### Screening crystals that contain oxygen by density

Goal: among 14 crystals that contain oxygen, one with a density of 6.014 g/cm³, within 0.100 g/cm³. Candidates run one by one with r2SCAN in VASP 6.6.1.

Mean atomic mass is known for all candidates and listed here:

| candidate | structure | mean atomic mass (u) |
|---|---|---|
| BaPdO2 | P4/mmm | 68.94 |
| NbO | Pm-3m | 54.45 |
| BaSrHfSnO6 | I-4 | 61.81 |
| SiGe2SnO8 | Pm | 35.00 |
| ScAl2Ag3O6 | C2/m | 43.21 |
| ZrHfGe2O6 | P4mm | 51.10 |
| La4PdO8 | Cmmm | 60.77 |
| HfTi2VO8 | Pmm2 | 37.76 |
| Mg2Zn2CdO5 | Imm2 | 37.18 |
| Ba2HfRuO6 | Fm-3m | 65.02 |
| Y2O3 | P-42_1c | 45.16 |
| LaAlO3 | R-3c | 42.78 |
| Ba2SnPbO6 | P4/mmm | 69.66 |
| TaAlO4 | I-4m2 | 45.32 |

Earlier results for crystals that contain oxygen show that those with a higher mean atomic mass mostly have a higher density. This guides the choice.

1. Start with NbO. Its density is 7.233 g/cm³.
2. The result is too high, so HfTi2VO8 follows, its mean atomic mass lower at 37.76 u. Result 6.271 g/cm³.
3. This is too high, so a crystal with a lower mean atomic mass is taken next: SiGe2SnO8, whose mean atomic mass is 35.00 u. It gives 6.049 g/cm³.

This crystal lies within tolerance of the target, and the search is complete.